Which biaxial strain in the (10-10) plane brings the density of In4Se3S3 (R32) to 5.356 g/cm³? We accept results within 0.008 g/cm³. Each run is done with VASP 6.6.1 at the PBE level. Runs can be done at -3.6, -2.4, -1.2 and 0 % and nowhere else. Any answer has to come from one of these settings.

The search begins at -2.4 %, with a result of 5.415 g/cm³. The search stands at a value that is too high. It is known that stretching a crystal usually lowers its density. Following that, the next setting is 0 %. It gives 5.300 g/cm³. The last two runs suggest, by a straight line, a setting of about -1.2 %. The closest we can use is -1.2 %. It gives 5.359 g/cm³. This value is close enough to the target of 5.356 g/cm³. The search took three runs.